# Tuning the band gap of GaN (zinc blende) by share of Ga replaced by Al

Calculations with PW91 in ABINIT were used to determine at which share of Ga replaced by Al the band gap of GaN (zinc blende) came to 2.13 eV, within 0.09 eV. These calculations were based on structures that had earlier been relaxed with PBE. Runs were possible at 0, 25, 50, 75 and 100 % and at no intermediate or further settings.

At 0 %, the first run gave 1.56 eV. At the outermost setting the value was too low. This left the settings on one side only, and of these 50 % was taken next. It gave 2.67 eV.

A linear estimate from the last two runs put the target at about 26 %, so the next run was made at the nearest available setting, 25 %. It gave 2.17 eV. This was within the tolerance, and the search ended there.